This section follows a search among 12 crystals that contain calcium for a band gap of 1.763 eV, within 0.100 eV, in which the candidates are calculated one at a time with LDA in the unnamed plane-wave code. Earlier calculations provide the formation energy for every candidate, as collected below.

```
candidate      structure  formation energy (eV/atom)
BaCaHf2O6           P4mm                     −3.6348
CaSeS                 Cc                     −1.4135
CaBiAsO6            P312                     −1.8472
CaGe                Cmcm                     −0.7624
SrCaTi4Pb2O12     I4/mmm                     −3.0632
Ca2TiRuO6         P4/mmm                     −2.7923
CaGeSnPb5O2         Amm2                     −0.6222
SrCaZrTiO6       P-42_1m                     −3.5674
CaHfNi2C2          P-4m2                     −0.3210
Ca2TaBiO6           I4/m                     −2.7555
BaCaTiRuO6          Pmmm                     −2.8213
SrCaZr4Sn2O12     I4/mmm                     −3.0967
```

Earlier results for crystals that contain calcium show that those with a higher formation energy mostly have a smaller band gap. This guides the choice among the candidates. We begin with SrCaZrTiO6, for which the calculation gives 2.128 eV. This is too high, so a crystal with a higher formation energy comes next: SrCaZr4Sn2O12, whose formation energy is −3.0967 eV/atom. It gives 2.687 eV. Contrary to the rule of thumb, SrCaZr4Sn2O12 takes the result further from the target, which shows that the formation energy is not the only factor at work. We continue the search all the same. As the last result is too high, we move to CaBiAsO6, whose formation energy is higher at −1.8472 eV/atom, and obtain 1.755 eV. This is the crystal that was sought, and the search ends here.